**Finding the strain along [111] under uniaxial stress that gives ZnS (zinc blende) the wanted mean nearest-neighbour distance**

The aim here is to find the strain along [111] under uniaxial stress at which ZnS (zinc blende) has a mean nearest-neighbour distance of 2.314 Å, within 0.001 Å. The calculations use WC in Quantum ESPRESSO 7.5. We only have calculations at -2, -1, 0, +1 and +2 %, so those are the settings to choose from.

The search begins at +2 %, with a result of 2.328 Å. The value so far is too high. Since stretching a crystal usually moves its atoms apart, the next setting to try is 0 %, which gives 2.323 Å. The direction was right, the distance not yet. The next run, at −2 %, gives 2.307 Å. From the last two runs, a linear estimate gives roughly −1.1 %. The next run is at −1 %, the nearest available, and gives 2.315 Å. That result is within the tolerance, which ends the search.